### Search among crystals of space group Cm for a target band gap

This section describes a search among 14 crystals of space group Cm for a band gap of 1.22 eV, with a tolerance of 0.08 eV. Calculations are performed with PBEsol in Quantum ESPRESSO, one candidate at a time. The following table lists the formation energy of every candidate, as known from earlier calculations.

```
candidate,formation energy (eV/atom)
MnCdTeSe,-0.25
Ga2InAsP2,-0.31
Ga3SbAs2P2,-0.11
Zn5CdTeSeS4,-0.67
Ge4SnTe5,-0.12
Mg2HfGeO6,-2.63
Sb4AsPS4,-0.18
YGa2N3,-0.81
TaWSi3Ge,-0.39
MgGa2In2CdO8,-1.82
Hf2Ti3C2N3,-1.56
Al5GaAs4P2,-0.45
Hg4TeSeS2,-0.14
Hf2Si3GeN8,-0.95
```

Candidates are selected using a trend found in earlier results for crystals of space group Cm: those with a higher formation energy mostly have a smaller band gap.

The calculation of Mg2HfGeO6 is carried out first and gives 3.08 eV.

The last result exceeds the target. A candidate with a higher formation energy is therefore calculated: Hf2Si3GeN8 (-0.95 eV/atom), which yields 1.88 eV.

A higher formation energy is sought in the next candidate because the last result lies above the target. This leads to TaWSi3Ge, with -0.39 eV/atom, which gives 0.00 eV.

Drawing a straight line through the last two points, the target should sit near a formation energy of -0.75 eV/atom. YGa2N3 is nearest among those left, with -0.81 eV/atom, and comes out at 1.18 eV.

This crystal is therefore accepted as the one looked for, and the search is concluded.